This search looks for a formation energy of -2.980 eV/atom, within 0.090 eV/atom, among 13 crystals that contain ruthenium, calculating one candidate at a time with r2SCAN in VASP.

The table lists the mean nearest-neighbour distance for each candidate, taken from earlier calculations.

```
candidate,structure,mean nearest-neighbour distance (Å)
NiPdRu2Si8,P2/m,2.379
NiPtRu2,Pmmm,2.528
RhRu9,P-6m2,2.637
AlRu7,P-6m2,2.625
Al4Ni2Ru2Mo,P3m1,2.406
TiRuO3,R-3,1.992
Al4CuRu,I422,2.538
TaRuBi,half-Heusler,2.716
RuMo,C2,2.632
AlGaCu2Rh2Ru2,P4mm,2.551
La2AlRuO6,R-3,2.017
RuGe2,I4/mmm,2.655
Al2Ru,P4/mmm,2.533
```

The choice draws on earlier results for crystals that contain ruthenium: there, a larger mean nearest-neighbour distance usually comes with a higher formation energy. The search starts with TaRuBi, which gives -0.059 eV/atom. A smaller mean nearest-neighbour distance should lower the result, so La2AlRuO6 (2.017 Å) follows and gives -3.029 eV/atom. This crystal fits the target, and no further candidates are needed.